This search varies the biaxial strain in the (0001) plane for Sc3InN4 (R-3m) until its volume per atom comes within 0.02 Å³ of 11.07 Å³. Each run uses PET-OMAD-S+D3(BJ) in UPET. Runs are possible only at -3, -2, -1 and 0 %.

A run at 0 % opens the search with 11.22 Å³.

Because stretching a crystal usually gives it more volume, a value that is too high calls for a step toward -1 %. That run yields 11.06 Å³.

With this result inside the tolerance, the search ends. It takes two runs in all.

To reach 11.07 Å³ exactly, interpolation suggests a setting of about -0.94 %.